Searching crystals of space group P-3m1 that contain iridium for a given density

Among 9 crystals of space group P-3m1 that contain iridium, we seek a density of 12.277 g/cm³, allowing a deviation of 0.500 g/cm³. Calculations with MACE-MPA-0 in MACE 0.3.16 proceed one candidate at a time. For every candidate the mean atomic mass is already known. The table gives it.

```
candidate     mean atomic mass (u)
IrMo                         144.1
RhIr                         147.6
Rb4CuIrC4                     64.6
Fe3Ni2Ir4Si3                  94.8
Rb4AuIrC4                     77.9
Al6Co2CuIr3                   76.7
In3Ir2                       145.8
Al3Ir2                        93.1
IrRu                         146.6
```

The choice of candidates draws on earlier results for crystals of space group P-3m1 that contain iridium: within this group, a higher density mostly accompanies a higher mean atomic mass.

The first candidate is Al6Co2CuIr3, and its density comes out as 9.765 g/cm³.

We are below the target and move to Fe3Ni2Ir4Si3, whose mean atomic mass of 94.8 u is higher. This gives 12.346 g/cm³.

Here the result agrees with the target of 12.277 g/cm³, which identifies this crystal as the one sought.